This search covers 12 crystals of space group I-4. The target is a band gap of 1.857 eV, within 0.300 eV, calculated with r2SCAN in GPAW 26.7.0 for one candidate at a time. The structures used were those relaxed previously with PBEsol, a separate method.

Known values of the mean atomic mass for the candidates are as follows.

<table>
<tr><th>candidate</th><th>mean atomic mass (u)</th></tr>
<tr><td>Cd4HgTe5</td><td>128.82</td></tr>
<tr><td>Al2GaInN4</td><td>36.82</td></tr>
<tr><td>BNO4</td><td>14.80</td></tr>
<tr><td>AlNO4</td><td>17.50</td></tr>
<tr><td>Li2AlGaTe4</td><td>77.62</td></tr>
<tr><td>Sr2WMoO8</td><td>48.59</td></tr>
<tr><td>ZnGa2Te4</td><td>102.18</td></tr>
<tr><td>ZnCu2SiS4</td><td>43.60</td></tr>
<tr><td>Li2LuYF8</td><td>35.81</td></tr>
<tr><td>CaGaInTe4</td><td>105.00</td></tr>
<tr><td>AlGaCdS4</td><td>48.19</td></tr>
<tr><td>Au2GePbSe4</td><td>123.71</td></tr>
</table>

Among crystals of space group I-4, a higher mean atomic mass has in earlier results mostly gone with a smaller band gap. The search makes use of this. First, CaGaInTe4 is calculated, giving 0.983 eV. Since the result is too low, ZnGa2Te4 is chosen next for its lower mean atomic mass of 102.18 u. The result is 1.268 eV. The value lies below the target. The next candidate has a lower mean atomic mass: Li2AlGaTe4, at 77.62 u, which gives 2.017 eV. This crystal fulfils the requirement. No further candidates are examined.